Task: find which of 12 crystals that contain niobium has a formation energy of -1.714 eV/atom, within 0.080 eV/atom. Formation energy is calculated one candidate at a time with PBE in CP2K. Earlier calculations give the mean nearest-neighbour distance for each candidate:

| candidate | mean nearest-neighbour distance (Å) |
|---|---|
| TaNbW2S2O6 (Cm) | 2.0608 |
| TaNbC2 (Pmmn) | 2.2177 |
| NaNbO3 (R3c) | 2.0069 |
| TiNbCo9W (P4mm) | 2.5220 |
| Ta2NbN3 (P-62m) | 2.0995 |
| NbCrC2 (P4/mmm) | 2.1610 |
| ZrTiNb2Si4 (Pmmn) | 2.6067 |
| Ti4Nb2C3N3 (Pm) | 2.1498 |
| NbAlWC (P-6m2) | 2.3115 |
| NbAl2Ru (I-4m2) | 2.7776 |
| NbInO4 (Cmmm) | 2.0226 |
| TaNb2VC2 (Cm) | 2.1229 |

In earlier results for crystals that contain niobium, the mean nearest-neighbour distance and the formation energy mostly rise together. A candidate with a larger mean nearest-neighbour distance is therefore expected to have a higher formation energy.

The search starts with ZrTiNb2Si4: formation energy is -0.449 eV/atom. The value is too high. TaNbC2, whose mean nearest-neighbour distance is smaller at 2.2177 Å, gives -0.661 eV/atom. The result is above target. Next is NaNbO3, with a smaller mean nearest-neighbour distance of 2.0069 Å, giving -2.485 eV/atom. From a straight line through the last two points, the target lies at a mean nearest-neighbour distance of roughly 2.0960 Å. Ta2NbN3, with 2.0995 Å, comes closest and gives -1.303 eV/atom. A straight-line estimate gives a mean nearest-neighbour distance of about 2.0673 Å. Of the remaining candidates, TaNbW2S2O6 at 2.0608 Å is nearest. Result: -1.724 eV/atom. This is close enough to -1.714 eV/atom. The crystal sought has been found after five runs.